I search for the biaxial strain in the (110) plane that gives BaTiO3 (P4mm) a density of 6.066 g/cm³ (tolerance 0.010 g/cm³), calculating with r2SCAN in the unnamed plane-wave code. The settings available to me are -2.4, -1.6, -0.8 and 0 %, and no others.

Run 1, at 0 %, gives 5.969 g/cm³. Stretching a crystal usually lowers its density. With the current value too low, that points me to −1.6 %, and the run there gives 6.113 g/cm³. From a straight line through the last two runs the target should lie at about −1.08 %. At −0.8 %, the closest I can use, I get 6.040 g/cm³. Between −1.6 % and −0.8 % there is no further setting to try. Their results bracket 6.066 g/cm³, but neither falls within the tolerance. I note −0.8 % as the closest, with 6.040 g/cm³, and a linear estimate of about −1.08 % for where 6.066 g/cm³ would be reached.